The strain along [1-100] under uniaxial stress is sought at which CuCl (wurtzite) has a transverse strain of -0.6 %, with a tolerance of 0.1 %. Calculations with PBE in VASP decide the question. The set of permitted settings is restricted to -1.6, -0.8, +0.8 and +1.6 %.

Run 1: at -1.6 %, result 0.6 %. Present result: too high. Relevant relation: a crystal that is stretched in one direction usually shrinks across it. Next setting: +0.8 %. Result at +0.8 %: -0.3 %. A straight line through the two most recent runs puts the target at roughly +1.60 %. The next run uses +1.6 %, the closest possible setting, and yields -0.6 %. With this result the target of -0.6 % is reached within the tolerance, and the search stops.